We search 12 crystals that contain iron for a crystal whose maximum lasting d-shell moment is 3.759 μB to within 0.100 μB. Each candidate is calculated separately with PBEsol+DMFT, using w2dynamics. The atomic positions and cell shapes had already been relaxed with r2SCAN, not with the method used for these calculations. The DMFT results are for the paramagnetic state at 600 K.

The following table collects the maximum instantaneous d-shell moment of the candidates, as obtained in earlier calculations.

| candidate | structure | max. instantaneous moment of a d shell (μB) |
|---|---|---|
| Ba2FeBiO6 | Fm-3m | 3.5 |
| FeCoRuGe | P3m1 | 2.9 |
| Fe2NiSn | F-43m | 2.7 |
| ZrFe6Ge4 | R-3m | 2.2 |
| FeS | rock salt | 3.8 |
| InFeCo2 | Heusler | 2.8 |
| InFe | P6/mmm | 2.4 |
| FeNiPt2 | P4/mmm | 3.0 |
| ZrFe2PbO6 | R32 | 4.7 |
| ZrFeCo | Imma | 2.1 |
| Ba2Fe2H2Se2O | I4/mmm | 3.8 |
| FeSi2 | P4/mmm | 1.6 |

The choice is guided by earlier results for crystals that contain iron, in which a larger maximum instantaneous d-shell moment mostly goes with a larger maximum lasting d-shell moment.

The search begins with ZrFe6Ge4, for which the maximum lasting d-shell moment is 1.607 μB. The result lies below the target, so we pick FeS, whose maximum instantaneous d-shell moment of 3.8 μB is larger. Its result is 3.775 μB. The result is within the tolerance, so this is the crystal we were looking for.